The exercise asked which of 8 films with (100) faces that contain bromine had an ionisation energy of 6.00 eV, within 0.07 eV. The ionisation energy was calculated with PBE in GPAW 26.7.0, one candidate at a time.

The mean nearest-neighbour distance of each candidate was already known from earlier calculations and is listed below.

| candidate | crystal structure | film | mean nearest-neighbour distance (Å) |
|---|---|---|---|
| CdBiS2Br(100) | C2/m | 13.3 Å | 2.6099 |
| CsLiBr2(100) | P4/nmm | 10.5 Å | 2.7957 |
| BaBrCl(100) | P4/nmm | 7.4 Å | 3.0991 |
| K5Br2Cl3(100) | C2/m | 13.3 Å | 3.0921 |
| CsAlBr4(100) | Pnma | 12.6 Å | 2.5644 |
| SrBr2(100) | Pnma | 11.5 Å | 3.0973 |
| TiBrCl(100) | P4/nmm | 6.9 Å | 2.6204 |
| PbSbBrO2(100) | I4mm | 3.9 Å | 2.3140 |

Earlier data on films with (100) faces that contain bromine showed a larger mean nearest-neighbour distance mostly paired with a higher ionisation energy. The next candidate was chosen with this in mind. We began with CdBiS2Br(100) and obtained 5.10 eV. Since the value was below the target, the search moved to a larger mean nearest-neighbour distance with CsLiBr2(100), at 2.7957 Å, which gave 6.00 eV. The result was within the tolerance of the target, which identified this crystal as the one sought.